For Ta2O5 (Cmmm), the strain along [100] under uniaxial stress that gives a uniaxial stress of 7.3 GPa within 0.7 GPa is determined with PET-OMat-S, using UPET 0.3.1. Runs are possible only at the following settings: -3, -1.5, +1.5 and +3 %.

A value of 3.6 GPa results from the initial run at +1.5 %.

Because more stretching needs more tensile stress, and the value so far is too low, the search was moved to +3 %. A value of 7.2 GPa was found.

This meets the target: at +3 %, a value of 7.2 GPa is obtained.